**Biaxial strain in the (0001) plane and the volume per atom of Ga4Sb3As (R3m)**

We seek the biaxial strain in the (0001) plane that brings the volume per atom of Ga4Sb3As (R3m) to 28.940 Å³, within 0.090 Å³, using PBEsol calculations in VASP. Only the settings 0, +1.5, +3 and +4.5 % are available for calculation.

Starting at 0 %: 27.101 Å³. The value so far is too low. Since stretching a crystal usually gives it more volume, the next setting is +1.5 %, on the side this indicates. It gives 27.696 Å³. The linear estimate is about +4.6 %, and the nearest setting available is +4.5 %. It gives 28.965 Å³. That meets the target of 28.940 Å³ within the tolerance, so no further run is needed.